**Finding the biaxial strain in the (100) plane at which MgGeP2 (I-42d) reaches a target volume per atom**

At which biaxial strain in the (100) plane does the volume per atom of MgGeP2 (I-42d) reach 21.799 Å³, within 0.040 Å³? We answer this with LDA calculations in GPAW 26.7.0. We can only run the calculation at -2, -1, 0, +1 and +2 %. No other settings are available.

Our first calculation is at -1 %. It yields 21.272 Å³.

The last run gives a value that is too low. The next setting follows from the fact that stretching a crystal usually gives it more volume. It is 0 %, and it gives 21.482 Å³.

The last step went the right way, but not far enough. So we go on to +1 %. It gives 21.681 Å³.

Fit a straight line to the last two points. It predicts the target at about +1.6 %. So we try +2 %, which gives 21.870 Å³.

There is no setting between +1 % and +2 %. The target, 21.799 Å³, falls between their results, but neither is close enough. The best we can do is +2 %, which gives 21.870 Å³. If the value changed linearly between the two, it would reach the target at about +1.6 %.